Identification of a crystal with a given phonon-limited resistivity at 300 K among crystals that contain tantalum

The question is which of 11 crystals that contain tantalum has a phonon-limited resistivity at 300 K of 3.8 μΩ cm, within 0.9 μΩ cm. The phonon-limited resistivity at 300 K is calculated for one candidate at a time with PBEsol in the unnamed code.

Earlier calculations provide the Fermi velocity for all candidates. These values are collected below.

```
candidate,mean Fermi velocity (×10⁵ m/s)
Ta2V (I4/mmm),4.0
TaCuIr2 (P4/mmm),5.6
TaW2Mo (P4mm),7.5
TaMoN (P3m1),5.6
TaNb3 (P4/mmm),4.9
TaRhRu2 (P4/mmm),4.7
TaMo2 (P-3m1),7.4
TiTaC2 (R-3m),6.8
TaWMo2 (Cmm2),7.1
Ta2CuRu (I4/mmm),4.8
TaMo3 (Cmmm),7.2
```

The selection relies on a trend found earlier for crystals that contain tantalum: a higher Fermi velocity mostly accompanies a lower phonon-limited resistivity at 300 K.

1. The first calculation, for Ta2CuRu, yields a phonon-limited resistivity at 300 K of 27.5 μΩ cm.
2. Since the value is too high, the search moves to a higher Fermi velocity and takes TaW2Mo (7.5 ×10⁵ m/s), which yields 4.0 μΩ cm.

This crystal is therefore the one sought, and the search ends.